### Target volume per atom for Os (hcp) and the pressure that gets there

This search looks for the pressure giving Os (hcp) a volume per atom of 13.25 Å³, with a tolerance of 0.04 Å³. Each run is a PBEsol calculation in the unnamed code. We can run at -2, -1, 0, 0.9, 2.1, 4.5, 9, 15, 22.5 and 30 GPa and at no other settings.

We begin at 0 GPa, which gives 13.89 Å³. Current result too high. Physically, pressure lowers the volume per atom. That points towards 4.5 GPa, which returns 13.75 Å³. On a straight line through the last two results, the target would lie at about 20.57 GPa. The nearest setting to hand is 22.5 GPa. It gives 13.26 Å³. Inside the tolerance, so no further runs are needed. Three runs in all.